# The biaxial strain in the (0001) plane at which ZnO (wurtzite) reaches a given volume per atom

Using PW91 in VASP 6.6.1, we look for the biaxial strain in the (0001) plane that gives ZnO (wurtzite) a volume per atom of 12.21 Å³, within 0.01 Å³. Calculations are available only at the following settings: -1.5, -1, -0.5 and 0 %.

The first run, at 0 %, gives 12.35 Å³.

The value so far is too high. Since stretching a crystal usually gives it more volume, the next setting lies on the side that corrects this, and it is −1 %. It gives 12.21 Å³. This is close enough to the target, and no further run is needed.